# Transverse strain of Zr2HfO6 (C2) as a function of strain along [100] under uniaxial stress

The question is this. At what strain along [100] under uniaxial stress does the transverse strain of Zr2HfO6 (C2) reach −0.530 %, within 0.080 %? We answer it with PET-OMat-S calculations in UPET 0.3.1. Only a fixed set of settings is allowed: -2.4, -1.2, +1.2 and +2.4 %.

The first run is at −2.4 %. It gives 0.548 %. The current value is too high. It is known that a crystal that is stretched in one direction usually shrinks across it. This points towards −1.2 %, which gives 0.414 %. We have not gone far enough. The next run is at +2.4 %, a step further on. It returns −1.011 %. A straight line through the last two runs reaches the target at about +1.2 %. The nearest setting available is +1.2 %. It gives −0.568 %. The target is met, so the search finishes.